Our goal was a volume per atom of 9.346 Å³, within 0.020 Å³, for Si3N4 (I-43d). The question was which pressure gave this, and we found out by calculation with MACE-MPA-0 in MACE 0.3.16. We restricted ourselves to 0, 3, 6 and 12 GPa, because no calculations could be carried out at any other setting.

We began with a run at 0 GPa, which gave 9.750 Å³. We were too high at this stage. Since pressure lowers the volume per atom, we moved to 6 GPa, on the side that should correct this. That run gave 9.537 Å³.

A straight line through the last two runs reached the target at about 11.4 GPa. The nearest setting available was 12 GPa, which gave 9.342 Å³. The value lay within the tolerance, and the search was complete after three runs.

The table below lists all the runs described above, in the order in which they were made.

| pressure (GPa) | volume per atom (Å³) |
|---|---|
| 0 | 9.750 |
| 6 | 9.537 |
| 12 | 9.342 |